Which of the crystals that contain gallium has the wanted formation energy

Which of 14 crystals that contain gallium has a formation energy of -1.10 eV/atom, within 0.05 eV/atom? The formation energy is calculated for one candidate at a time with SevenNet-0 in SevenNet 0.13.0.

The table below lists the volume per atom of each candidate, as known from earlier calculations.

\begin{tabular}{lr}
\hline
candidate & volume per atom (Å³) \\
\hline
AlGa2InAs4 (Cm) & 25.2 \\
GaAgSe2 (I-42d) & 25.8 \\
Al2Ga4SbN5 (P3m1) & 13.8 \\
GaCd2AuO4 (Aem2) & 15.8 \\
Ga2CuAgTe3Se (P1) & 28.4 \\
GaInGeO4 (R3m) & 13.7 \\
Ga6Sb2AsP3 (Pm) & 23.8 \\
Zr6Ga2Ag (P-62m) & 21.2 \\
Ga5Sb4As (Imm2) & 28.7 \\
AlGaO3 (R3m) & 9.9 \\
GaIn3Sb2P2 (R3m) & 29.6 \\
GaCuO2 (R-3m) & 11.3 \\
Ga5SbAs4 (R3m) & 24.9 \\
GaCuO2 (R3m) & 12.3 \\
\hline
\end{tabular}

For crystals that contain gallium, previous results link the two properties. A larger volume per atom usually comes with a higher formation energy. This guides the choice.

We begin with GaCd2AuO4, which gives -0.97 eV/atom. Since the value is too high, the next candidate should have a smaller volume per atom. For Al2Ga4SbN5 (13.8 Å³), the result is -0.63 eV/atom. The result for Al2Ga4SbN5 moved away from the target, against the rule of thumb. The volume per atom is evidently not all that counts. The search continues. Since the value is too high, the next candidate should have a smaller volume per atom. For AlGaO3 (9.9 Å³), the result is -2.42 eV/atom. A straight line through the last two results puts the target at a volume per atom of about 12.8 Å³. Among the remaining candidates, GaCuO2 (R3m) comes nearest with 12.3 Å³, and it gives -1.09 eV/atom. The result for GaCuO2 (R3m), -1.09 eV/atom, meets the target. In total, four runs were needed.